# Required biaxial strain in the (110) plane for a given strain normal to the plane of Na (bcc)

Goal: find the biaxial strain in the (110) plane that brings the strain normal to the plane of Na (bcc) to 0.7 % within 0.1 %, using rVV10 calculations in VASP. Runs are available only at -1, -0.5, +0.5 and +1 %.

Starting point: +1 %, with a result of -1.3 %. It is known that a crystal that is stretched in a plane usually gets thinner across it. The value I have is too low, so I stepped to -0.5 % on the appropriate side and obtained 0.7 %. This value is acceptable, and I stopped the search.